# Crystals that contain germanium: looking for a chosen formation energy

Which of 15 crystals that contain germanium has a formation energy of -2.058 eV/atom, within 0.090 eV/atom? We calculate the formation energy one candidate at a time with PBEsol in VASP 6.6.1.

Below is the volume per atom of each candidate, as found in earlier calculations.

```
candidate	volume per atom (Å³)
Si7GeSnC3 (Cm)	15.137
WMoSi3Ge (Amm2)	13.714
Pd8SiGe3 (P-6m2)	14.453
LiLaZn4Ge4 (P4mm)	18.810
Al5GeSn2 (P3m1)	22.102
ZrGe3O8 (P2/c)	11.459
K2GeSnCl6 (P4/mmm)	30.317
Ge3Sb4 (P6_3/m)	32.560
HfWSi2Ge2 (C2)	15.318
LaPt2GeAs (Pmm2)	19.172
Mg2GeSn2O8 (C2/m)	12.505
Co4Mo4SiGe3 (P-43m)	14.261
HgGeSe2 (Pmn2_1)	23.516
GeSn5N8 (Pm)	15.615
BaZrGe2O7 (Imma)	11.742
```

Earlier results for crystals that contain germanium show that those with a larger volume per atom mostly have a higher formation energy, which helps choose where to look next.

We start with LaPt2GeAs, which gives a formation energy of -0.974 eV/atom. The value lies above the target, and BaZrGe2O7, whose volume per atom of 11.742 Å³ is smaller, is tried next. The result is -2.362 eV/atom. The linear estimate from the last two results is a volume per atom of about 13.369 Å³. We take WMoSi3Ge, at 13.714 Å³ the nearest one left, and get -0.411 eV/atom. A linear estimate based on the last two results gives a volume per atom of roughly 12.049 Å³. Among those left, Mg2GeSn2O8 is closest at 12.505 Å³. Its result is -2.010 eV/atom. So this is the one, and no further candidates need checking.